We sought, among 10 crystals of space group R3, a crystal with an elastic constant C33 of 242.91 GPa, within 6.00 GPa. The elastic constant C33 was calculated for one candidate at a time with GFN1-xTB in tblite.

Earlier calculations provide the volume per atom for every candidate. These values are collected in the following table.

```json
[
  {"candidate": "AlGa7Sb2As6", "volume per atom (Å³)": 22.7},
  {"candidate": "In8AsP7", "volume per atom (Å³)": 23.8},
  {"candidate": "AlGa7As6P2", "volume per atom (Å³)": 21.4},
  {"candidate": "Al5InAsP5", "volume per atom (Å³)": 22.2},
  {"candidate": "AlGa5As4P2", "volume per atom (Å³)": 23.1},
  {"candidate": "Si5SnC6", "volume per atom (Å³)": 11.6},
  {"candidate": "Co6PdPtSi8", "volume per atom (Å³)": 12.4},
  {"candidate": "In7As6P", "volume per atom (Å³)": 27.9},
  {"candidate": "Si6Ge7Sn", "volume per atom (Å³)": 23.6},
  {"candidate": "In6AsP5", "volume per atom (Å³)": 26.9}
]
```

Previous results for crystals of space group R3 show a general tendency for the elastic constant C33 to be lower when the volume per atom is larger, and candidates were chosen with this in mind.

For AlGa7Sb2As6, taken first, the result is 106.29 GPa.

The value lies below the target. The next candidate, Co6PdPtSi8, has a smaller volume per atom of 12.4 Å³ and yields 201.63 GPa.

This is too low, so a crystal with a smaller volume per atom was chosen next: Si5SnC6, with a volume per atom of 11.6 Å³. It gives 435.58 GPa.

Although the rule guiding the search, combined with the results of three runs, indicates that the desired crystal should have a volume per atom of between 11.6 Å³ and 12.4 Å³, none of the candidates still to be tried lies in that range, and the search therefore ends here. The value closest to the target of 242.91 GPa was 201.63 GPa, for Co6PdPtSi8.